### La2Ti2O7 (Fd-3m): setting the volume per atom by way of the biaxial strain in the (001) plane

For La2Ti2O7 (Fd-3m), where does the volume per atom hit 13.23 Å³, to within 0.02 Å³, as we vary the biaxial strain in the (001) plane? We find out with PBE in VASP. Keep in mind, though, that runs are possible at 0, +1, +2 and +3 % and nowhere in between.

Beginning at 0 %, the result is 13.09 Å³. What we have so far is too low. Physics helps here: stretching a crystal usually gives it more volume. Following that, the next setting is +1 %, and it gives 13.24 Å³. So we have hit the target of 13.23 Å³ within the tolerance, and it took two runs in total. For exactly 13.23 Å³, interpolation between the runs gives about +0.93 %.